At which pressure does the mean nearest-neighbour distance of Si2GeSn (P3m1) come to 2.4333 Å, within 0.0020 Å? This is determined with r2SCAN in the unnamed code. The accessible settings are limited to 0, 1, 2 and 4 GPa.

A first run at 2 GPa gives 2.4146 Å.

The current value is too low, and pressure usually brings the atoms closer together. Accordingly, 0 GPa is tried next and yields 2.4346 Å.

This lies within tolerance, so the search stops after two runs.